# Adjusting strain along [0001] under uniaxial stress to reach a target volume per atom in CrFeO3 (R-3)

Target for this series: a volume per atom of 10.633 Å³ for CrFeO3 (R-3), within 0.010 Å³, by adjusting the strain along [0001] under uniaxial stress. Calculations are done with MACE-MPA-0 in MACE 0.3.16. Only the settings -2.4, -1.2, 0, +1.2 and +2.4 % were available for the calculations.

Starting at +2.4 %, the calculation yielded 10.687 Å³.

It is known that stretching a crystal usually gives it more volume. As the present value is too high, the search moved to +1.2 %, which gave 10.636 Å³. The result agrees with the target of 10.633 Å³ within the tolerance, so no further runs are needed. The search took two runs.